### A target electron affinity among films with (110) faces

Which of 11 films with (110) faces has an electron affinity of 1.250 eV, within 0.090 eV? To answer this, candidates are calculated one after another with HSE06 in VASP 6.6.1. The crystal structures had been relaxed with PBEsol before these calculations.

The band gap of each candidate is known from earlier calculations and is listed in the table below.

```
candidate,crystal structure,film,band gap (eV)
InP(110),–,"8 Å, P at the surface",1.98
PbTe(110),rock salt,4.6 Å,1.60
CdO(110),zinc blende,9.0 Å,1.61
PbSnS2(110),P4/mmm,5.9 Å,2.01
ScAlN2(110),P4/mmm,8.6 Å,2.52
AlAs(110),zinc blende,4.0 Å,2.62
Ti2Rh2SbAs(110),–,"8 Å, Sb at the surface",0.43
BaS(110),rock salt,6.7 Å,2.02
GaAgTe2(110),I-42d,4.5 Å,2.61
AlSb(110),zinc blende,4.4 Å,2.03
SrO(110),rock salt,3.6 Å,2.80
```

For films with (110) faces, earlier results show that a larger band gap mostly goes with a smaller electron affinity, and the choice of candidates followed this trend. For the first candidate, CdO(110), the result is 4.936 eV. This is too high, so a crystal with a larger band gap is next: SrO(110), whose band gap is 2.80 eV. It gives 1.234 eV. This is within the tolerance, and the search ended after two runs with this crystal.